Mean nearest-neighbour distance of Sr2PdO3 (Immm) as a function of strain along [001] under uniaxial stress

The strain along [001] under uniaxial stress is sought at which the mean nearest-neighbour distance of Sr2PdO3 (Immm) comes to 2.1614 Å, within 0.0020 Å. The mean nearest-neighbour distance is calculated with PET-OMat-S+D3(BJ) in UPET. Only the settings -1, 0, +1 and +2 % are available for calculation.

First run, at 0 %: 2.1739 Å.

The value so far is too high. Since stretching a crystal usually moves its atoms apart, the next setting is -1 %, on the side this indicates. It gives 2.1601 Å.

This is close enough to the target, and the search ends here after two runs.

Interpolation between the runs places exactly 2.1614 Å at about -0.91 %.